Exercise: find the share of P replaced by As for which the lattice parameter a of GaP (zinc blende) equals 5.3981 Å to within 0.0100 Å. We use LDA, as implemented in CP2K. Only the settings 0, 25, 50, 75 and 100 % are available for the calculations.

A first calculation at 75 % yields 5.5658 Å. That is too high. A single point does not show the trend. A run at 100 % gives 5.6216 Å. Going that way made things worse. So we go the other way, to 50 %, and obtain 5.5106 Å. That step was in the right direction, but too short. The next run is at 25 %. It yields 5.4564 Å. The last step went the right way, but not far enough. We continue to 0 %. This gives 5.4027 Å. This is within the tolerance. The search ends here.